At what biaxial strain in the (100) plane is the density of In2CuSn2 (C2/c) 7.605 g/cm³, to within 0.010 g/cm³? We find out with PBEsol calculations in VASP 6.6.1. Runs are possible only at -1, -0.5, 0, +0.5 and +1 %.

A run at 0 % opens the search with 7.703 g/cm³.
With the value too high, the search turns to +0.5 %, because stretching a crystal usually lowers its density. The run gives 7.652 g/cm³.
A straight line through the last two results puts the target at roughly +0.96 %. At +1 %, the nearest setting available, the value is 7.605 g/cm³.
This meets the target of 7.605 g/cm³ within the tolerance, and the search stops.